The question addressed here is which of 12 crystals that contain silicon has a band gap of 2.3 eV, within 0.2 eV. The band gap is calculated for one candidate at a time with PBE+D3 in CP2K.

For each candidate the volume per atom is known from prior calculations, as set out below.

| candidate | structure | volume per atom (Å³) |
|---|---|---|
| Si7Ge3C4 | Cm | 14.199 |
| ZnSiAsP | P3m1 | 20.575 |
| Cd4SiSnO8 | F-43m | 13.268 |
| Si7SnC8 | P3m1 | 11.055 |
| SiGeSn2O8 | P1 | 17.895 |
| BaSiGe | R3m | 28.190 |
| Mg4SiSnO8 | F-43m | 10.790 |
| MgSiP2 | I-42d | 20.823 |
| SiGeO4 | Pmmm | 8.879 |
| Si3N4 | P6_3/m | 10.544 |
| SiSnC2 | R3m | 13.892 |
| Si2N2O | Cmc2_1 | 11.963 |

For crystals that contain silicon, the band gap has been found in most cases to decrease as the volume per atom increases, which informs the selection of the next candidate. For BaSiGe, the first candidate, the band gap is found to be 0.0 eV. Because this value is below the target, the next calculation concerns MgSiP2, whose volume per atom is smaller, at 20.823 Å³. It returns 1.4 eV. The last two results, taken along a straight line, suggest a volume per atom near 16.087 Å³. Among those not yet calculated, SiGeSn2O8 comes closest at 17.895 Å³. Its result is 2.4 eV. This crystal thus satisfies the condition of the search, which ends here.